Which of 13 crystals that contain iron has a volume per atom of 9.7 Å³, within 0.3 Å³? To find out, the volume per atom is calculated with PBEsol in Quantum ESPRESSO for one candidate at a time.

Each candidate's mean atomic mass is known beforehand and appears in the table below.

| candidate | mean atomic mass (u) |
|---|---|
| Sr2FeCuO6 (Fm-3m) | 39 |
| FeRhGe (P-62m) | 77 |
| FeCN2 (Cmcm) | 24 |
| MnFeTe2 (P-3m1) | 91 |
| BeFeCo2 (Heusler) | 46 |
| FeTe (NiAs type) | 92 |
| FeSi (zinc blende) | 42 |
| Fe2NiPt5 (I4/mmm) | 143 |
| FeCoNiPt (Pmmm) | 92 |
| FeCo2Ni (P4/mmm) | 58 |
| FeNi (P4/mmm) | 57 |
| Fe3PdPt3 (R3) | 123 |
| MnFeNi3Pt3 (P-4m2) | 109 |

Within crystals that contain iron, earlier results show the volume per atom mostly rising as the mean atomic mass does, so that a higher mean atomic mass points to a larger volume per atom. This guides the selection.

Calculated first, FeNi has a volume per atom of 10.8 Å³.

The result lies above the target. The next candidate therefore has a lower mean atomic mass, namely BeFeCo2 at 46 u, and gives 9.8 Å³.

With this result inside the tolerance, the search among the crystals stops here.